We look for the biaxial strain in the (001) plane that brings the density of Fe7Ni (Cmmm) to 7.82 g/cm³ (tolerance 0.02 g/cm³), calculating with PET-OMat-S in UPET. The calculations can be run at 0, +1.2, +2.4 and +3.6 % and at no other settings.

At 0 %, the calculation gives 8.18 g/cm³. The current result is too high, and stretching a crystal usually lowers its density. The search therefore moves to +2.4 % and obtains 7.94 g/cm³.

The last two runs, joined by a straight line, point to about +3.6 %. The closest setting we can use is +3.6 %, giving 7.83 g/cm³. The result lies within the tolerance, and the search ends after three runs.

For reference, the runs described above are listed here in order of execution.

| strain (%) | density (g/cm³) |
|---|---|
| 0 | 8.18 |
| 2.4 | 7.94 |
| 3.6 | 7.83 |